Using VASP 6.6.1 with PBE, we looked for the strain along [0001] under uniaxial stress at which CdSiCS (P3m1) attains a mean nearest-neighbour distance of 2.0973 Å, accepting results within 0.0004 Å. Runs are available at -1.5, -1, -0.5 and 0 % and at no other settings.

Our first calculation was done at 0 %. It yields 2.1034 Å. The value so far is too high. Since stretching a crystal usually moves its atoms apart, the next run moved to −0.5 %, which gave 2.1004 Å.

From a straight line through the last pair of results, the target should be reached near −1.02 %. The nearest setting available to us is −1 %, and it yields 2.0974 Å. This is close enough to 2.0973 Å to satisfy the tolerance, and the search stops at this point.

All of the runs described above are summarised in the following table, in chronological order.

| strain (%) | mean nearest-neighbour distance (Å) |
|---|---|
| 0 | 2.1034 |
| −0.5 | 2.1004 |
| −1 | 2.0974 |